## A target minimum direct gap among crystals that contain titanium

We search 10 crystals that contain titanium for a minimum direct gap of 3.30 eV, with a tolerance of 0.06 eV. Candidates are calculated one by one using G0W0@PBEsol in VASP. These calculations start from structures relaxed with LDA.

The following table gives the known mean atomic mass for each candidate.

```
candidate                  mean atomic mass (u)
ZrTiO4 (I-4m2)                               34
ZrTiO4 (Pmmn)                                34
HfTiPb2O6 (P4mm)                             74
BaTiO3 (cubic perovskite)                    47
BaTiO3 (Amm2)                                47
Sr2TiSnO6 (P4mm)                             44
ZrHf2TiS8 (P-42m)                            63
ZrTiPb2O6 (P4mm)                             65
SrTiO3 (cubic perovskite)                    37
Zr2HfTiO8 (P1)                               45
```

Within crystals that contain titanium, earlier results show that the minimum direct gap is mostly smaller when the mean atomic mass is higher. Candidates are chosen with this in mind.

1. For ZrTiO4 (I-4m2), the first candidate, the calculation gives 4.36 eV.
2. This is too high, so the next candidate has a higher mean atomic mass: BaTiO3 (cubic perovskite), with 47 u. It gives 3.37 eV.
3. The value is too high. ZrTiPb2O6, with a higher mean atomic mass of 65 u, comes next and gives 3.30 eV.

The result matches the target of 3.30 eV, so this is the crystal sought. The search ends after three runs.